Screening crystals of space group Immm for a given mean nearest-neighbour distance

This section describes how I searched 13 crystals of space group Immm for a mean nearest-neighbour distance of 2.23 Å (within 0.03 Å), computing the mean nearest-neighbour distance for each candidate in turn with SevenNet-l3i5 in SevenNet. Each candidate's mean atomic mass is known in advance, as shown in the table below.

| candidate | mean atomic mass (u) |
|---|---|
| MgZn3F8 | 31.04 |
| Mg2FeNiF8 | 26.26 |
| Co2NiSi6 | 38.34 |
| HfGe3O8 | 43.70 |
| GaSnF5 | 40.49 |
| Mg5Zn2S7 | 34.05 |
| W3Mo | 161.87 |
| Hf2NbN3 | 81.98 |
| Y2AlN3 | 41.14 |
| CrGe2Se3 | 72.36 |
| ZrCo2Si6 | 41.96 |
| WMo3 | 117.92 |
| Nb2CrN3 | 46.64 |

In earlier results for crystals of space group Immm, the ones whose mean atomic mass is higher mostly have a mean nearest-neighbour distance that is larger. This trend, which I apply only within crystals of space group Immm, guided the choice. Starting with W3Mo, I obtain 2.75 Å. Since the result exceeds the target, the next candidate has a lower mean atomic mass. I took Hf2NbN3 (81.98 u) and obtained 2.24 Å. With this result, the crystal meets the target value 2.23 Å, and no further candidates were needed.